The question is: what biaxial strain in the (001) plane brings the electron mean free path at 300 K of In2Ag (I4/mcm) to 9.4 nm, to within 0.1 nm? The calculations use PBEsol in the unnamed code. Runs can be done at -1, -0.5, 0, +0.5 and +1 %, and at no other setting.

We start at 0 %. The result is 9.9 nm. The value is above the target. With only one run we cannot tell which way to move, so we try −1 %. The result is 10.4 nm. A linear estimate from the last two runs puts the target near +1.00 %. We use the closest available setting, +1 %. It gives 9.4 nm. No further runs are needed, because this value is within the tolerance. In total, the search took three runs.